Finding the pressure that gives MnI2 (CdI2 type) a chosen volume per atom

The goal is a volume per atom of 27.68 Å³ for MnI2 (CdI2 type), with a tolerance of 0.30 Å³. We vary the pressure and calculate each case with LDA in CP2K 2026.2. The available settings are limited to 0, 2, 4, 6 and 8 GPa. Other settings cannot be computed.

We start at 0 GPa. The result is 31.09 Å³.

Here the result is too high. Since pressure lowers the volume per atom, we can tell where to look rather than guess. The next run uses 4 GPa, and it yields 27.63 Å³. This meets the target of 27.68 Å³ within the tolerance. The search took two runs.